Target: a basal-plane product of resistivity and mean free path of 13.74 ×10⁻¹⁶ Ω m² for TiAl3 (I4/mmm), within 0.03 ×10⁻¹⁶ Ω m². Calculations with PBEsol in VASP 6.6.1 search over pressure. Only the settings 0, 3, 6 and 9 GPa are available for runs.

Run one: 0 GPa, with 14.13 ×10⁻¹⁶ Ω m².

The first run used the extreme setting and gave a value that is too high, so only settings on one side remain. The next is 6 GPa, which gives 13.74 ×10⁻¹⁶ Ω m².

That is close enough to 13.74 ×10⁻¹⁶ Ω m², within tolerance, so no further run is made.